The aim is to find the pressure at which the density of BaHg (CsCl type) reaches 8.25 g/cm³, within 0.02 g/cm³. Calculations with PBEsol in VASP answer this. The calculations are available only at the following settings: 0, 0.5, 1 and 1.5 GPa.

A first calculation is made at 1.5 GPa. It yields 8.62 g/cm³. It is known that pressure raises the density. With the current value too high, this fixes the side on which the next setting lies. The run at 0.5 GPa gave 8.37 g/cm³. Drawing a straight line through the last two points places the target near 0.02 GPa. At 0 GPa, the nearest setting, the result is 8.24 g/cm³. This result lies within the tolerance, so the search ends here.